I want the pressure at which BaO (rock salt) has a mean nearest-neighbour distance of 2.7311 Å, to within 0.0040 Å. To find it, I run TPSS calculations in VASP. I can only carry out calculations at 0, 2, 4 and 8 GPa and at no other setting.

At 2 GPa I obtain 2.7494 Å. The result is too high. I know that pressure usually brings the atoms closer together, so the next setting is 8 GPa. It gives 2.6921 Å. A straight line through the last two runs reaches the target at about 3.9 GPa. The nearest available setting is 4 GPa, which gives 2.7284 Å. With this I have met the target of 2.7311 Å after three runs.